**Finding the biaxial strain in the (100) plane that gives NiRuSiSn (Pmn2_1) the wanted density**

We look for the biaxial strain in the (100) plane that gives NiRuSiSn (Pmn2_1) a density of 8.07 g/cm³, within 0.01 g/cm³. Each run is a PET-MAD-S 1.6 calculation in UPET. Pick the setting from this list: 0, +0.8, +1.6 and +2.4 %. Other values cannot be run.

We start at 0 %. The result is 8.21 g/cm³. With +1.6 % we get 8.07 g/cm³. We chose this setting because the last value was too high and stretching a crystal usually lowers its density. The result is within the tolerance. The search is done.